### Density of CoCuTe4 (P2_1/c) versus biaxial strain in the (001) plane: search for a target value

We search for the biaxial strain in the (001) plane that brings the density of CoCuTe4 (P2_1/c) to 8.018 g/cm³, within 0.030 g/cm³, using PBEsol calculations in GPAW 26.7.0. The available settings are limited to -1.5, 0, +1.5 and +3 %.

The run at 0 % comes first and gives 8.211 g/cm³. As the value is too high and stretching a crystal usually lowers its density, the next run uses +3 %. The result is 7.866 g/cm³. Fitting a straight line to the last two runs puts the target near +1.7 %. At +1.5 %, the nearest available setting, the result is 8.038 g/cm³. The result meets the target of 8.018 g/cm³ within tolerance, so the search stops here, after three runs.